Among 10 crystals of space group F-43m, we seek a longitudinal speed of sound of 5.5 km/s, allowing a deviation of 0.1 km/s. Calculations with PET-OMat-S in UPET proceed one candidate at a time. The table below lists the mean nearest-neighbour distance for every candidate, taken from earlier calculations.

```
candidate	mean nearest-neighbour distance (Å)
TiNbAlMo	2.780
MoTeS	2.531
CrCoIrPb	2.730
MgAl4CoO8	1.940
GeSnO4	1.767
ErYZnCd	3.166
CaZnCr4S8	2.415
GdMgCo4	2.620
FeCoRuGe	2.550
TaMnAlRh	2.640
```

The choice of the next candidate follows a trend seen in earlier results for crystals of space group F-43m: a larger mean nearest-neighbour distance mostly comes with a lower longitudinal speed of sound.

A first calculation, for CrCoIrPb, returns 4.0 km/s. We are below the target and move to CaZnCr4S8, whose mean nearest-neighbour distance of 2.415 Å is smaller. This gives 5.4 km/s. The crystal therefore satisfies the condition, and the search stops here.